## Searching crystals of space group R-3m for a given volume per atom

Which of these 13 crystals of space group R-3m has a volume per atom of 19.2 Å³, within 0.8 Å³? We find out by calculating one candidate after another with MACE-MPA-0 in MACE. For each candidate we already have the mean atomic mass:

```
candidate   mean atomic mass (u)
Ag2PSe                     81.42
Ga4C3                      44.99
Cd2SbI                    118.37
InCd2Ag4Pd                109.69
Pb4TeSe3                  149.16
GaB12C2                    14.90
CoNiRu2                    79.94
Al3Cu2                     41.61
NbVC2                      41.97
Co5Pd2                     72.50
HgPb2B2O6                  66.60
Zr2FePt3                  137.26
Ni3Au3Sn2                 125.55
```

For crystals of space group R-3m, earlier results point one way: a higher mean atomic mass mostly comes with a larger volume per atom. The choice of candidate follows this.

The first run, for NbVC2, gives 10.3 Å³. Below target. Next is Ag2PSe, with a higher mean atomic mass of 81.42 u. Result: 19.3 Å³. That fits, so the search stops with this crystal after two runs.